## Adjustment of biaxial strain in the (0001) plane to set the volume per atom of Mo4Te7Se (P3m1)

This section finds, by rev-vdW-DF2 calculations in VASP, the biaxial strain in the (0001) plane at which the volume per atom of Mo4Te7Se (P3m1) comes within 0.1 Å³ of 24.3 Å³. Calculations are available only at -3.6, -2.4, -1.2 and 0 %.

An initial calculation at −2.4 % gives 23.8 Å³.

It is known that stretching a crystal usually gives it more volume. As the value so far is too low, the search continued with −1.2 %. The result was 24.3 Å³.

This is within the tolerance of the target, and the search ends.